**Finding the strain along [100] under uniaxial stress that gives InCd3 (Immm) a wanted volume per atom**

Here we search for the strain along [100] under uniaxial stress that gives InCd3 (Immm) a volume per atom of 22.436 Å³, within 0.010 Å³, using PBEsol in GPAW. Keep in mind that runs can be done at -1.6, -0.8, 0, +0.8 and +1.6 % and nowhere in between.

At 0 %, the first result is 22.280 Å³. So far the result is too low. We know that stretching a crystal usually gives it more volume, so we move to +0.8 % and get 22.357 Å³. From the last two runs, a linear estimate puts the target at about +1.62 %. At +1.6 %, the nearest available setting, the result is 22.432 Å³. That is close enough to 22.436 Å³, so we stop.